Search among 15 crystals that contain boron for a shear modulus of 50.50 GPa, within 6.00 GPa. Each shear modulus is calculated separately, with PET-OMat-S in UPET.

Each candidate has a known mean nearest-neighbour distance from earlier work. The values are these:

| candidate | structure | mean nearest-neighbour distance (Å) |
|---|---|---|
| AlGaB4As6 | Cm | 2.1597 |
| Na3BSe3 | C2/c | 2.4012 |
| Al2GaIn4B3Sb10 | C2 | 2.5039 |
| In2B2SbAs2P | Pmm2 | 2.2889 |
| AlBSbN | R3m | 1.8540 |
| B2PN | P-4m2 | 1.7414 |
| Al2In3BSb3P3 | P31m | 2.3465 |
| GaIn2B2P5 | R3m | 2.1804 |
| Al3Ga4BAs4N4 | P3m1 | 1.9722 |
| Sc3B5As7P | Pm | 2.1427 |
| InB4PN4 | R3m | 1.6820 |
| LiSnBO4 | I-4 | 1.6312 |
| MnCoB2 | I-4m2 | 1.9614 |
| WB | I4_1/amd | 2.1144 |
| B8BiSb3As4 | I-4m2 | 2.1668 |

For crystals that contain boron, a larger mean nearest-neighbour distance mostly goes with a lower shear modulus. We use this to pick the next candidate.

Start with AlBSbN. Result: 61.09 GPa.

Too high. Next comes a crystal with a larger mean nearest-neighbour distance, MnCoB2 (1.9614 Å). Result: 144.50 GPa.

The result for MnCoB2 moved away from the target. This goes against the rule of thumb. So the mean nearest-neighbour distance is not all that counts. The search goes on. Since the result is too high, the next candidate has a larger mean nearest-neighbour distance. This is Na3BSe3, with 2.4012 Å. Its result: 10.70 GPa.

The last two results define a straight line. It meets the target near a mean nearest-neighbour distance of 2.2704 Å. Closest left: In2B2SbAs2P, at 2.2889 Å, giving 33.22 GPa.

A straight line through the last two results puts the target at a mean nearest-neighbour distance of about 2.2027 Å. Of the candidates left, GaIn2B2P5 comes nearest, at 2.1804 Å. It gives 39.95 GPa.

Linear estimate from the last two results: a mean nearest-neighbour distance of about 2.0103 Å. The nearest remaining candidate is Al3Ga4BAs4N4 (1.9722 Å). Result: 52.02 GPa.

The result is within the tolerance. The search ends with this crystal.